The target was a density of 5.650 g/cm³ for Ti2GeC (P6_3/mmc), with a tolerance of 0.006 g/cm³, and the setting to find was the biaxial strain in the (10-10) plane. All runs used PBEsol in Quantum ESPRESSO 7.5. Runs were possible at 0, +0.5, +1 and +1.5 % and at no other settings.

My first run was at 0 %. It gave 5.763 g/cm³. The result so far was too high, and stretching a crystal usually lowers its density. That pointed to +0.5 % as the next setting, which gave 5.724 g/cm³. A linear estimate from the previous two points gave about +1.45 %. I ran the nearest available setting, +1.5 %, which gave 5.646 g/cm³. That matched the target of 5.650 g/cm³ within the tolerance, so I stopped.